Question: which of 9 films with (110) faces has a work function of 3.5 eV, within 0.1 eV? The work function is calculated for one candidate at a time, with PBEsol in VASP 6.6.1. Each candidate already has a calculated mean nearest-neighbour distance. These are:

\begin{tabular}{lrrr}
\hline
candidate & crystal structure & film & mean nearest-neighbour distance (Å) \\
\hline
Al2CoAg(110) & P4/mmm & 6.1 Å & 2.515 \\
TiNb3C4(110) & – & 13 Å, Ti at the surface & 2.142 \\
LaScAg2(110) & – & 10 Å, La at the surface & 2.911 \\
SrCaCd2(110) & – & 11 Å, Ca at the surface & 3.246 \\
Fe2CoAu(110) & Pmmm & 8.5 Å & 2.457 \\
VIr(110) & P4/mmm & 7.7 Å & 2.594 \\
Mn2Fe3Rh5(110) & – & 10 Å, Mn at the surface & 2.531 \\
YCdPt(110) & I4mm & 5.2 Å & 2.770 \\
RhO2(110) & rutile & 9.5 Å & 1.934 \\
\hline
\end{tabular}

Among films with (110) faces, a larger mean nearest-neighbour distance mostly goes with a smaller work function, according to earlier results. The choice follows this.

1. The first calculation, for RhO2(110), gives 6.5 eV.
2. The result is above target. Next comes LaScAg2(110), whose mean nearest-neighbour distance is larger at 2.911 Å, and it gives 2.6 eV.
3. By a straight-line estimate the target lies at a mean nearest-neighbour distance of about 2.686 Å. Next is YCdPt(110) (2.770 Å), the closest left: 3.5 eV.

Close enough to 3.5 eV, so this crystal is the answer. Stopped after three runs.